# Finding the biaxial strain in the (001) plane at which NiCu3 (C2/m) reaches a target mean nearest-neighbour distance

Which biaxial strain in the (001) plane gives NiCu3 (C2/m) a mean nearest-neighbour distance of 2.5333 Å? We accept results within 0.0007 Å. The calculations use MACE with MACE-MPA-0. The choice is limited to 0, +0.75, +1.5 and +2.25 %. A run at a setting in between is not possible.

The first setting is 0 %. It gives 2.5346 Å. The first setting lies at the end of the range. Its value is too high. So the search continues on the one side that is left, with +1.5 %. This gives 2.5253 Å. The runs at 0 % and +1.5 % bracket the target. The next run is at +0.75 %, in between. The result is 2.5311 Å. So none of the available settings works. The results for the neighbours 0 % and +0.75 % enclose 2.5333 Å, yet both lie outside the tolerance. The nearer one is 0 %, with 2.5346 Å. A straight line through both results reaches 2.5333 Å near +0.28 %.

The table below lists all runs in the order they were made.

```
strain (%)  mean nearest-neighbour distance (Å)
0                                        2.5346
1.5                                      2.5253
0.75                                     2.5311
```